## Which biaxial strain in the (001) plane gives KLaSn2O6 (P4/mmm) the wanted volume per atom

Goal: find the biaxial strain in the (001) plane at which the volume per atom of KLaSn2O6 (P4/mmm) reaches 14.05 Å³, within 0.03 Å³. Calculations with SevenNet-l3i5 in SevenNet are used to answer this. Runs can be done at 0, +1, +2 and +3 % only.

A first run is made at 0 % and gives 13.84 Å³. With the value too low and the fact that stretching a crystal usually gives it more volume, +2 % is the next setting to run. It yields 14.24 Å³.

Fitting a straight line to the last pair of runs points to about +1.1 %. At +1 %, the nearest setting on offer, the result is 14.03 Å³. Close enough to 14.05 Å³. Done after three runs.